**Finding the share of Ge replaced by Hf that gives GeO2 (rutile) a chosen Debye temperature**

Task: find the share of Ge replaced by Hf at which GeO2 (rutile) has a Debye temperature of 542.76 K, give or take 10.00 K. Each run uses PBEsol in VASP. Runs are only possible at 0, 25, 50 and 75 %.

Run one, at 25 %, returns 610.39 K.

That is too high. A second point is needed to see the trend. At 50 % the value is 538.24 K.

That lies within the tolerance. The search is complete after two runs.